I looked for the strain along [001] under uniaxial stress at which the mean nearest-neighbour distance of TaNbCo4 (F-43m) comes to 2.4846 Å, within 0.0020 Å, using PET-OMat-S in UPET. We can only run the calculations at -2.4, -1.6, -0.8 and 0 %.

Starting at 0 % gives 2.5097 Å.

The value so far is too high. Since stretching a crystal usually moves its atoms apart, the next run was −1.6 %, which gave 2.4897 Å.

The value moved toward the target but did not reach it. At −2.4 %, further along, it is 2.4800 Å.

No setting reaches the target of 2.4846 Å within the tolerance. The target lies between the results for −2.4 % and −1.6 %, which are neighbouring settings, but neither result is close enough. The closest is −2.4 %, at 2.4800 Å. A straight line between the two results reaches 2.4846 Å at about −2.02 %.

The runs above, in the order they were done:

```
strain (%)	mean nearest-neighbour distance (Å)
0	2.5097
-1.6	2.4897
-2.4	2.4800
```